This memo sets out a search for the strain along [11-20] under uniaxial stress giving CoNi2Cu (R3m) a transverse strain of 0.344 % within 0.070 %, using PET-OMat-S calculations in UPET 0.3.1. Calculations can only be run at the following settings: -2.4, -1.2, +1.2 and +2.4 %.

At +1.2 % the result is −0.369 %. The result stands too low, and a crystal that is stretched in one direction usually shrinks across it. On that basis −1.2 % is chosen next and gives 0.350 %.

The result is within tolerance of the target of 0.344 %, and the search closes here. By interpolation between the runs, the value would be exactly 0.344 % at roughly −1.18 %.